At which biaxial strain in the (001) plane does the volume per atom of TiTa2PbSe8 (Cm) reach 27.005 Å³, within 0.040 Å³? To answer this, we ran PBEsol calculations in GPAW. The available runs cover 0, +0.8, +1.6 and +2.4 %, and nothing in between or beyond.

We start at 0 %, which gives 26.524 Å³.

The value so far is too low. Since stretching a crystal usually gives it more volume, the next setting to try is +1.6 %, which gives 27.030 Å³. That counts as a match for the target, and the search ends here after two runs.